Search among films that contain tungsten for a given surface energy

This search looked for a crystal among 12 films that contain tungsten whose surface energy came to 3.227 J/m² within 0.100 J/m², calculating each candidate in turn with PBEsol in the unnamed code. Earlier calculations had already given the mean nearest-neighbour distance of every candidate. These values were as follows.

| candidate | crystal structure | film | mean nearest-neighbour distance (Å) |
|---|---|---|---|
| W2MoSi4Ge2(100) | Fmm2 | 4.6 Å | 2.54 |
| WO3(100) | P4/ncc | 5.2 Å | 1.76 |
| TaNb2WO8(010) | Cmm2 | 3.5 Å | 1.95 |
| NiW(110) | P4/mmm | 5.6 Å | 2.55 |
| TaW2Si6(100) | C2/m | 4.0 Å | 2.43 |
| Rh2WO6(001) | P4_2/mnm | 18.0 Å | 1.93 |
| HfWN2(11-20) | P-6m2 | 7.3 Å | 2.10 |
| CuWO4(001) | P2/c | 10.0 Å | 1.83 |
| TaWMoP3(010) | Amm2 | 9.7 Å | 2.44 |
| TaW6(010) | Fmmm | 11.2 Å | 2.70 |
| WMo2(010) | C2/m | 8.9 Å | 2.65 |
| RuW(11-20) | R-3m | 6.9 Å | 2.60 |

In earlier results for films that contain tungsten, those with a larger mean nearest-neighbour distance had mostly shown a higher surface energy. The candidates were selected on this basis.

The first candidate was Rh2WO6(001), with a surface energy of 1.591 J/m².

Since the value was below the target, the search moved to a larger mean nearest-neighbour distance with NiW(110), at 2.55 Å, which gave 3.247 J/m².

NiW(110) met the target with 3.247 J/m², after two runs.